Using LDA in VASP 6.6.1, we go through 12 films that contain oxygen one by one, looking for an electron affinity of 6.7 eV within 0.1 eV. The geometries come from an earlier relaxation with PBE. For each candidate, the band gap from earlier calculations is as follows.

```
candidate        crystal structure    film  band gap (eV)
ZrSiO4(001)                 I4_1/a  10.6 Å           3.95
BaO2(001)                   I4/mmm  13.8 Å           2.22
MgSnO3(11-20)                  R-3  10.7 Å           1.18
InHO2(110)                  Pmn2_1  13.6 Å           1.28
MgSn2O3(010)                P2_1/m   8.0 Å           1.40
HfO2(001)                     Pbca  15.3 Å           3.53
ZrSO(100)                   P4/nmm  19.9 Å           1.00
MgZnO2(11-20)                 P3m1   9.9 Å           1.98
GeSnO4(010)                   Cmmm  10.0 Å           0.79
LaBO3(010)                  P2_1/m  10.3 Å           3.67
KAlMo2O8(10-10)              P-3m1   9.7 Å           0.59
NaYO2(11-20)                  R-3m   5.1 Å           1.88
```

Among films that contain oxygen, a larger band gap has mostly gone with a smaller electron affinity in earlier results. We use that to guide the choice. Our first calculation is for ZrSiO4(001) and gives 3.8 eV. Below the target. MgSn2O3(010) has a smaller band gap, 1.40 eV, and gives 3.5 eV. The step to MgSn2O3(010) went against expectations and away from the target. The band gap alone does not decide the outcome, and we continue from here. As the value lies below the target, GeSnO4(010) is selected, having a smaller band gap of 0.79 eV. It gives 6.7 eV. That fits the target of 6.7 eV, so this crystal is the answer.